**Finding the share of Ge replaced by Sn at which SiGe3O8 (C2/m) reaches a target band gap**

The share of Ge replaced by Sn is sought at which the band gap of SiGe3O8 (C2/m) reaches 1.483 eV, within 0.050 eV. This is answered by calculations with PBE in GPAW 26.7.0. Relaxation of the structures was done beforehand, with PBEsol. Runs are possible only at 0, 33.3, 66.7 and 100 %.

The first run is made at 0 %. It gives 2.266 eV. Too high a value was returned by the first run. That run had been made at an extreme setting. For this reason the remaining candidates all lie on one side, and 66.7 % is taken next. The result is 1.611 eV. The target is approached but not reached. A run further on, at 100 %, gives 1.385 eV. The target of 1.483 eV is bracketed by 66.7 % and 100 %. These settings are neighbours, so nothing lies between them. Neither result is within the tolerance. 100 % gives the closest value, 1.385 eV. The estimate from a straight line between the two is about 86 %.